This search concerns Ag (fcc): which share of Ag replaced by Al gives a lattice parameter a of 4.12 Å, within 0.01 Å? Each run is a MACE-MPA-0 calculation in MACE 0.3.16. We can only run the calculations at 0, 25, 75 and 100 %.

We start at 0 % and get 4.16 Å. The value from the first run, made at the extreme setting, is too high. With only one direction left, we take 25 % next. The result is 4.10 Å. The search stops here. The results for 0 % and 25 %, adjacent settings, enclose the target of 4.12 Å, but neither is close enough. We record 25 %, with 4.10 Å, as the closest, and estimate by linear interpolation that the target would be reached at about 17 %.